Among 8 films with (11-20) faces, we seek one with a net spin moment per atom of 0.398 μB to within 0.060 μB, calculating the net spin moment per atom with PBEsol in Quantum ESPRESSO for one candidate at a time. Previously computed values of the mean nearest-neighbour distance are collected for all candidates in the following table.

| candidate | crystal structure | film | mean nearest-neighbour distance (Å) |
|---|---|---|---|
| Ti4AlCoN2(11-20) | P-6m2 | 5.9 Å | 2.1104 |
| TiCrSb2(11-20) | P-3m1 | 6.1 Å | 2.6816 |
| Co3Si2(11-20) | P-6m2 | 3.8 Å | 2.2788 |
| KMgNiIO6(11-20) | P312 | 5.2 Å | 1.9535 |
| NbVN2(11-20) | P-6m2 | 5.7 Å | 1.9879 |
| Cr2SbTe(11-20) | P-6m2 | 4.0 Å | 2.6616 |
| FePd(11-20) | R-3m | 9.3 Å | 2.5432 |
| NbMnAs2(11-20) | P-3m1 | 6.8 Å | 2.4798 |

Previous results for films with (11-20) faces reveal a positive correlation: those with a larger mean nearest-neighbour distance mostly exhibit a larger net spin moment per atom. This informs the order of evaluation.

The first candidate, NbVN2(11-20), gives a net spin moment per atom of 0.141 μB.

The result is below the target, so Ti4AlCoN2(11-20), with a larger mean nearest-neighbour distance of 2.1104 Å, is calculated next and gives 0.078 μB.

The result for Ti4AlCoN2(11-20) moved away from the target, contrary to the rule of thumb, indicating that the mean nearest-neighbour distance alone does not determine the outcome. The search therefore continues. With the value too low, a larger mean nearest-neighbour distance is sought, and Co3Si2(11-20) (2.2788 Å) is selected. It returns 0.358 μB.

This crystal therefore meets the criterion of 0.398 μB, and the search concludes after three runs.